Determination of the strain along [110] under uniaxial stress that sets the volume per atom of CsPbBr2F (P4/mmm)

The aim is to find the strain along [110] under uniaxial stress at which CsPbBr2F (P4/mmm) has a volume per atom of 32.045 Å³, within 0.007 Å³. The volume per atom is calculated with LDA in GPAW 26.7.0. Runs are possible only at the following settings: -2.25, -1.5, -0.75 and 0 %.

Run 1 is made at 0 %. Result: 32.140 Å³.

So far the result is too high. It is known that stretching a crystal usually gives it more volume. The next setting is therefore -0.75 %, and it yields 32.096 Å³.

The last two runs define a straight line that meets the target at about -1.62 %. At -1.5 %, the nearest setting available, the result is 32.047 Å³.

The value is within the tolerance. The search ends.